Using VASP 6.6.1 at the AM05 level, we looked for a crystal among 12 crystals that contain nickel whose density is 7.930 g/cm³, within 0.200 g/cm³, one calculation at a time. The mean atomic mass is already known for each candidate:

```
candidate      structure  mean atomic mass (u)
Rb2NiTe2            Immm                  97.0
FeCoNi5Pd         P4/mmm                  64.3
ZnNiCu2           P4/mmm                  62.8
Ni2Pt4Si3           Amm2                 109.1
YNi2P2            I4/mmm                  53.6
YNi5              P6/mmm                  63.7
NiRuGe            P4/nmm                  77.5
FeCo3Ni3Pd          P4mm                  64.4
AlNi              P4/mmm                  42.8
NiPtIr2Si4            Pm                  93.8
FeNiSb      half-Heusler                  78.8
Ni3PtSi4              Pm                  60.4
```

For crystals that contain nickel, earlier results show that a higher mean atomic mass mostly goes with a higher density. The choice of candidate follows this.

The search starts with FeNiSb, giving 8.236 g/cm³.

The result is above the target, so we moved to NiRuGe, whose mean atomic mass is lower at 77.5 u. It gives 10.047 g/cm³.

NiRuGe does not follow the rule of thumb: its result lies further from the target, so the mean atomic mass alone is not enough. We continued. Since the value is too high, a lower mean atomic mass is looked for. Ni3PtSi4 (60.4 u) is chosen and gives 8.015 g/cm³.

The search ends with Ni3PtSi4, which gives 8.015 g/cm³, after three runs in all.